Search among 10 crystals that contain magnesium for a minimum direct gap of 1.670 eV, within 0.060 eV. Each minimum direct gap is calculated separately, with PBE+D4 in CP2K. The table lists the volume per atom of each candidate. The values come from earlier calculations.

<table>
<tr><th>candidate</th><th>structure</th><th>volume per atom (Å³)</th></tr>
<tr><td>MgF2</td><td>rutile</td><td>11.49</td></tr>
<tr><td>MgZn2S3</td><td>I-4m2</td><td>20.60</td></tr>
<tr><td>MgZnSe2</td><td>R3m</td><td>24.73</td></tr>
<tr><td>Mg5ZnS6</td><td>Cmmm</td><td>17.35</td></tr>
<tr><td>MgCdS2</td><td>R-3m</td><td>18.74</td></tr>
<tr><td>MgSe</td><td>rock salt</td><td>20.64</td></tr>
<tr><td>MgHgS2</td><td>P-4m2</td><td>24.43</td></tr>
<tr><td>MgZnO2</td><td>Cmmm</td><td>12.73</td></tr>
<tr><td>MgSiN2</td><td>R3m</td><td>10.96</td></tr>
<tr><td>MgO</td><td>P6_3/mmc</td><td>11.42</td></tr>
</table>

Earlier results for crystals that contain magnesium show a trend. Those with a larger volume per atom mostly have a smaller minimum direct gap. This guides the choice.

The search begins with MgO, whose minimum direct gap is 3.148 eV. The result is above the target. So the next pick is Mg5ZnS6, with a larger volume per atom of 17.35 Å³. It gives 1.677 eV. This is the crystal that was sought.